Goal: a volume per atom of 10.51 Å³ for Hf2Ta3V2C7 (R3m), within 0.03 Å³, by choice of biaxial strain in the (0001) plane. The runs are done with PBEsol in Quantum ESPRESSO 7.5. Only the settings -1.2, 0, +1.2 and +2.4 % are available for runs.

Starting at 0 % gives 10.67 Å³. The value so far is too high. Since stretching a crystal usually gives it more volume, the next run uses -1.2 %. It gives 10.51 Å³. The deviation from the target of 10.51 Å³ is within the tolerance, so no further runs are needed.